The task is to find the pressure at which Al2GaInSbAs3 (P2_1) has a lattice parameter c of 11.453 Å. A deviation of 0.020 Å is allowed. Each run is a calculation with PBEsol, done in Quantum ESPRESSO. A calculation is possible at 0, 1.5, 3, 4.5 and 6 GPa, but at no other setting.

The first run is at 0 GPa. It gives 11.764 Å. We have a value that is too high. It is known that pressure usually shortens the lattice parameters. This points to 1.5 GPa as the next setting. That run gives 11.680 Å.

Draw a straight line through the last two results. It meets the target near 5.6 GPa. We run at 6 GPa, the closest setting. The result is 11.462 Å. This is within the tolerance, so the search ends.